### Finding the strain along [100] under uniaxial stress that gives SrTi2PbO6 (I4mm) a wanted minimum direct gap

Question: what strain along [100] under uniaxial stress gives SrTi2PbO6 (I4mm) a minimum direct gap of 2.041 eV, within 0.004 eV? Runs at several settings with PBEsol in SIESTA 5.4.2 answer it. Structural relaxation was done first, with PBE, and the calculations here were run on the resulting structures. Only the following settings can be run: -1.5, -0.75, 0, +0.75 and +1.5 %.

Starting at 0 %, the value comes out as 2.070 eV.

Too high. One run alone does not tell which way to move, so a second run follows at -0.75 %, giving 2.099 eV.

The linear estimate from the last two runs is about +0.75 %. The nearest setting that can be used is +0.75 %. It gives 2.041 eV.

This is within the tolerance, so the search stops here.

The runs made so far are gathered in the following table, in order.

| strain (%) | minimum direct gap (eV) |
|---|---|
| 0 | 2.070 |
| -0.75 | 2.099 |
| 0.75 | 2.041 |